Question: at which biaxial strain in the (001) plane does the in-plane stress of ScFeAu2O4 (C2/m) reach -2.15 GPa, within 0.20 GPa? Calculations with PBE in VASP answer it. The set of possible settings is fixed. It consists of -1, -0.5, +0.5 and +1 %.

The first run is at +0.5 %. It gives 0.94 GPa. Because more stretching needs more tensile stress and the current value is too high, the next setting to try is -1 %. This yields -2.08 GPa. That meets the tolerance, and the search stops after two runs.